Control of volume per atom in AlGa2BP4 (Pm) by biaxial strain in the (001) plane

In this example, runs with PET-MAD-S 1.6 in UPET 0.3.1 are made at different settings of biaxial strain in the (001) plane until the volume per atom of AlGa2BP4 (Pm) lies within 0.06 Å³ of 16.90 Å³. Calculations are available only at the following settings: -4.5, -3, -1.5 and 0 %.

At −3 %, the starting point, the result is 17.24 Å³.

So far the value is too high. It is known that stretching a crystal usually gives it more volume. The search therefore moves to −4.5 %, with the result 16.87 Å³. This is within the tolerance, so the search ends.